Target for PbF2 (fluorite): a density of 6.363 g/cm³, within 0.080 g/cm³. I vary the share of Pb replaced by Cd and calculate each setting with PBEsol in VASP. The settings available to me are 0, 25, 50, 75 and 100 %, and no others.

I start at 75 %, which gives 6.887 g/cm³.

The value is above the target, but one point is not enough to know which way to go. At 25 % I get 7.687 g/cm³.

The last step went the wrong way. At 100 %, on the opposite side, I get 6.358 g/cm³.

This is close enough to 6.363 g/cm³, and the search ends.

Interpolating between runs places exactly 6.363 g/cm³ near 99.8 %.